The aim was to find the share of Ru replaced by Cu for which the density of ScRu (CsCl type) equals 5.938 g/cm³ within 0.100 g/cm³. All runs used PBEsol in VASP 6.6.1. Calculations are available only at the following settings: 0, 25, 50, 75 and 100 %.

We began at 50 %, which yields 6.537 g/cm³. The result is too high. Because one run does not reveal the trend, a further calculation at 25 % was carried out, giving 7.088 g/cm³. Drawing a straight line through the two most recent runs gives an estimate of about 77 %. The nearest setting available is 75 %, which yields 5.984 g/cm³. The tolerance is thus satisfied, and the search terminates after three runs.